For NaCrS2 (R-3m), the goal is a density of 3.37 g/cm³ within 0.01 g/cm³, and the biaxial strain in the (0001) plane that gives it is sought through PBEsol calculations in VASP 6.6.1. Runs are possible at -3, -2, -1 and 0 % only, so the answer has to be one of these settings.

Starting at 0 %, the calculation gives 3.32 g/cm³. With the value too low, the choice of the next setting follows from the fact that stretching a crystal usually lowers its density. It is -2 %, with a result of 3.41 g/cm³. A straight line through the last two runs reaches the target at about -1.1 %. The nearest available setting is -1 %, which gives 3.37 g/cm³. Here the target of 3.37 g/cm³ is met within the tolerance, after three runs in total.